The question now is which of 9 crystals of space group P3m1 that contain nitrogen has a density of states near the Fermi level of 0.50 states/eV per atom, to within 0.01 states/eV per atom. I calculate the density of states near the Fermi level with LAK in VASP, one candidate at a time. Here is the volume per atom of each candidate, as found in earlier calculations.

```
candidate  volume per atom (Å³)
TaWN                      13.04
TaNbN2                    13.40
HfMo2CN2                  11.05
NbWCN                     11.07
AlBSbN                    14.89
Ga2SbN                    20.28
TaNb2CN2                  11.33
Al3SbN2                   16.57
Al3SbPN                   19.77
```

Earlier results tell me that, for crystals of space group P3m1 that contain nitrogen, the density of states near the Fermi level mostly goes down when the volume per atom goes up. This guides which candidate I try next. For TaNbN2, the first candidate, I find 0.21 states/eV per atom. Since the value lies below the target, I choose a crystal with a smaller volume per atom. This is HfMo2CN2 (11.05 Å³), which gives 0.50 states/eV per atom. The result lies within the tolerance of the target, which makes this the crystal I wanted.